To find the share of Sb replaced by P giving GaSb (zinc blende) a density of 5.0 g/cm³ (tolerance 0.1 g/cm³), a series of PBEsol calculations was run in ABINIT 10.8.3. Permitted settings for the runs: 0, 25, 50, 75 and 100 %.

Run 1 at 100 % gives 4.1 g/cm³. Because the first run was made at an end setting and gave a value below the target, the search can continue on one side only. The next run uses 75 % and gives 4.6 g/cm³. A straight line through the last two points meets the target at about 55 %, so the next run is at 50 %, the nearest available setting. It gives 5.0 g/cm³. The deviation from the target is within the tolerance, which ends the search.